### Finding a crystal with a target density among crystals of space group R3m that contain phosphorus

Among 13 crystals of space group R3m that contain phosphorus, I look for a density of 3.971 g/cm³ within 0.100 g/cm³. Each candidate is calculated in turn with MACE-MPA-0 in MACE. The mean atomic mass is already known for every candidate and is listed below.

| candidate | mean atomic mass (u) |
|---|---|
| Al7Sb3P4 | 48.4 |
| Al2B3P5 | 24.1 |
| Al8AsP7 | 31.7 |
| AlSbP2 | 52.7 |
| Ga2In3Sb4P | 100.2 |
| In5As2P2N | 80.0 |
| Al3Sb2As3P2 | 61.1 |
| Al4AsP3 | 34.5 |
| Al3Sb2AsP4 | 52.3 |
| AlBSbP | 47.6 |
| Hg2PCl | 116.9 |
| In5Sb2AsP2 | 95.4 |
| AlGaSbP | 62.4 |

I guide the selection by a trend seen in earlier results for crystals of space group R3m that contain phosphorus: a higher mean atomic mass mostly comes with a higher density.

The first candidate is Hg2PCl, for which I obtain 6.614 g/cm³. Since the value is too high, the next candidate should have a lower mean atomic mass. I take AlSbP2 (52.7 u), which yields 3.354 g/cm³. A linear estimate from the last two points gives a mean atomic mass of about 64.9 u. I therefore calculate AlGaSbP, with 62.4 u the closest remaining, and get 4.109 g/cm³. The last two results, joined by a straight line, place the target at a mean atomic mass of roughly 60.6 u. I take Al3Sb2As3P2, whose mean atomic mass of 61.1 u is closest, and obtain 3.931 g/cm³. This crystal matches the target of 3.971 g/cm³ within the tolerance, so it is the one I was looking for. The search took four runs.